**Matching of a target defect formation energy within a set of chlorine vacancies**

A defect formation energy of 3.3 eV, within 0.1 eV, is sought among 13 chlorine vacancies. For this purpose, the candidates are calculated individually with SevenNet at the SevenNet-l3i5 level.

The maximum shift of a host atom of each candidate, known from earlier calculations, is listed in the following table.

```
candidate    crystal structure                                                                                         defect  max. shift of a host atom (Å)
TlCl                 rock salt                                                                   Cl vacancy, cell of 31 atoms                          0.121
YH2Cl                   P6/mmm                                                                   Cl vacancy, cell of 31 atoms                          0.112
CsMgCl3               P6_3/mmc                                                                   Cl vacancy, cell of 29 atoms                          0.272
Na3I2Cl                  P-3m1                                                                   Cl vacancy, cell of 23 atoms                          0.235
CsK3Cl4                  Pm-3m                                                     Cl vacancy (next to 6 K), cell of 31 atoms                          0.169
K2NaCl3                  P-3m1  Cl vacancy (next to 3 K and 3 Na), −1.2% biaxial strain in the (0001) plane, cell of 23 atoms                          0.203
Li6BrCl5                  P2/m                                                     Cl vacancy (site 2 of 3), cell of 23 atoms                          0.172
Cs4TiGeCl12               R-3m                                                    Cl vacancy (next to 1 Ti), cell of 35 atoms                          0.339
BaClF                   P4/nmm                                                                   Cl vacancy, cell of 23 atoms                          0.060
LiCl                      Immm                          Cl vacancy, +1.6% biaxial strain in the (110) plane, cell of 31 atoms                          0.159
Cs2Tl2Cl3F3                R3m                                                                   Cl vacancy, cell of 29 atoms                          0.892
LaTeCl                    Pnma                                                                   Cl vacancy, cell of 23 atoms                          0.266
AlCl3                     R-3c                                                                   Cl vacancy, cell of 31 atoms                          0.276
```

For chlorine vacancies, a larger maximum shift of a host atom has been found in earlier results to go mostly with a lower defect formation energy, and the selection was guided accordingly.

1. A first calculation is performed for the Cl vacancy in K2NaCl3 and yields a defect formation energy of 2.6 eV.
2. With the result below the target, the Cl vacancy in BaClF is selected next for its smaller maximum shift of a host atom of 0.060 Å. This yields 3.3 eV.

This is within the tolerance of the target, 3.3 eV, and this crystal is therefore identified as the one sought. The search ended after two runs.